To find the strain along [001] under uniaxial stress at which TiSn3Se4S4 (C2/m) has a uniaxial stress of -0.9 GPa, within 0.2 GPa, a series of r2SCAN calculations was run in VASP 6.6.1. Only the settings -2.4, -1.2, +1.2 and +2.4 % were available for the runs.

Starting from +1.2 %, the first result is 0.9 GPa.

At this point the result is too high. It is known that more stretching needs more tensile stress. This points the search toward -1.2 %, where the value is -1.0 GPa.

The result lies within the tolerance, and the search is complete after two runs.

By interpolation between the results, a value of exactly -0.9 GPa corresponds to about -1.07 %.